Which of the films that contain gallium reaches the wanted work function

Among 12 films that contain gallium, the one with a work function of 4.49 eV, within 0.03 eV, was sought by calculating one candidate after another with PBEsol in VASP. Previous calculations supply the mean nearest-neighbour distance for all candidates, listed in the table that follows.

| candidate | crystal structure | film | mean nearest-neighbour distance (Å) |
|---|---|---|---|
| Ga2CO(11-20) | P3m1 | 6.6 Å | 1.9139 |
| LuGa3(111) | Cu3Au type | 4.8 Å | 2.6684 |
| Al6Ga4Ni5(100) | – | 8 Å, Ga at the surface | 2.4721 |
| Ti2GaSeS2(100) | C2 | 14.1 Å | 2.4432 |
| GaFe3(110) | Fm-3m | 6.0 Å | 2.4288 |
| MnGaNi2(100) | I4/mmm | 7.5 Å | 2.4422 |
| GaInSb2(010) | Cm | 8.6 Å | 2.7857 |
| GaCo3(0001) | P6_3/mmc | 4.0 Å | 2.3986 |
| Ga2NiPt(110) | P4/mmm | 6.4 Å | 2.5149 |
| Mg3Al4Ga2Cu3(001) | – | 11 Å, Ga at the surface | 2.5309 |
| Ga4C3(11-20) | R-3m | 5.1 Å | 1.9568 |
| AlGaCo2(110) | P4/mmm | 6.0 Å | 2.4129 |

The choice of candidates was guided by a trend seen earlier for films that contain gallium: where the mean nearest-neighbour distance is larger, the work function is mostly smaller.

1. Al6Ga4Ni5(100) is taken first, and its work function comes to 4.71 eV.
2. To bring the value down, the search moves to a larger mean nearest-neighbour distance and takes Mg3Al4Ga2Cu3(001) (2.5309 Å), which gives 4.48 eV.

The value is close enough to 4.49 eV to identify this crystal as the one sought, after two runs.